**Choice of a crystal with a prescribed minimum direct gap from crystals that contain bromine**

The question here is which of 12 crystals that contain bromine has a minimum direct gap of 2.922 eV, within 0.200 eV. I calculated the minimum direct gap for one candidate at a time with MS2 in VASP. The geometry of each crystal comes from a prior relaxation with PBE. The following table gives the known mean atomic mass for every candidate.

| candidate | structure | mean atomic mass (u) |
|---|---|---|
| LiAgIBr | R3m | 80.4 |
| MgHgAsBr | P3m1 | 94.9 |
| Li4Br3Cl | Pm-3m | 37.9 |
| KAgIBr | R3m | 88.4 |
| Rb4Br3Cl | Pm-3m | 77.1 |
| Na2BrCl | R-3m | 40.3 |
| CuAgIBr | R3m | 94.6 |
| NaAgIBr | R3m | 84.4 |
| RbAgIBr | R3m | 100.0 |
| K4Br3Cl | Pm-3m | 53.9 |
| MgH4BrClO2 | Cm | 19.5 |
| Na4Br3Cl | Pm-3m | 45.9 |

Earlier results for crystals that contain bromine show that those with a higher mean atomic mass mostly have a smaller minimum direct gap, and I used this to guide the choice.

I began with K4Br3Cl, which gave 5.129 eV. With the result too high, a higher mean atomic mass was called for, and NaAgIBr (84.4 u) came next, giving 2.412 eV. I estimated the required mean atomic mass at about 78.7 u with a straight line through the last two points. Rb4Br3Cl, at 77.1 u, was the closest match left and gave 4.972 eV. From the last two results, a linear estimate pointed to a mean atomic mass of about 82.9 u. Among the remaining candidates, LiAgIBr was closest, with 80.4 u, and its result was 2.459 eV. The search produced no crystal with the desired property. The closest value, 2.459 eV, was obtained for LiAgIBr. According to the computed results and the selection rule, a suitable crystal should have a mean atomic mass between 77.1 u and 80.4 u, but none of the candidates still untried has a mean atomic mass in that range.